### Searching over the pressure for a target density in Co6WMo (P-6m2)

In this example we ask at which pressure the density of Co6WMo (P-6m2) reaches 12.236 g/cm³, within 0.020 g/cm³. We answer the question with calculations using PBEsol in VASP 6.6.1. In the present case, a calculation can be run at 0, 2.5, 5 and 10 GPa only.

The first run, at 0 GPa, gives 11.851 g/cm³.

The value so far is too low. We know that pressure raises the density, so the next setting to try is 5 GPa. It gives 12.045 g/cm³.

A linear estimate from the last two runs places the target near 9.9 GPa. The closest setting we can use is 10 GPa, and there the result is 12.228 g/cm³.

With this result the target is met within the tolerance. In total the search required three runs.